At which strain along [0001] under uniaxial stress does the maximum zone-centre phonon frequency without LO shift of GaAlAs2 (R3m) come to 339.3 cm⁻¹, to within 0.8 cm⁻¹? We answer this question with MACE-MPA-0 calculations in MACE 0.3.16. The search is restricted to the settings at which runs can be performed, namely -4.5, -3, -1.5 and 0 %.

The calculation at −4.5 %, our starting point, gives 346.0 cm⁻¹.

The first run was made at the extreme setting, and the value obtained is too high. Only settings on one side remain, so −1.5 % is taken next. It gives 333.1 cm⁻¹.

Drawing a straight line through the two most recent points, we expect the target at roughly −2.9 %. The closest setting we can use is −3 %. It gives 339.7 cm⁻¹.

This lies within the tolerance of the target, and the search ends here after three runs.